Finding the pressure that gives TaNbS5 (Amm2) a chosen volume per atom

At what pressure does the volume per atom of TaNbS5 (Amm2) reach 22.90 Å³, within 0.10 Å³? We answer this with calculations using PET-OMat-S in UPET 0.3.1. Only the following settings are available for runs: 0, 1.5, 3 and 6 GPa.

We begin at 0 GPa and obtain 24.97 Å³.

The value so far is too high. Since pressure lowers the volume per atom, the next setting should be 3 GPa. The run at 3 GPa gives 23.79 Å³.

A straight line through the last two runs reaches the target at about 5.3 GPa. The nearest available setting is 6 GPa, which gives 22.92 Å³.

Since this is within the tolerance, the search is finished after three runs.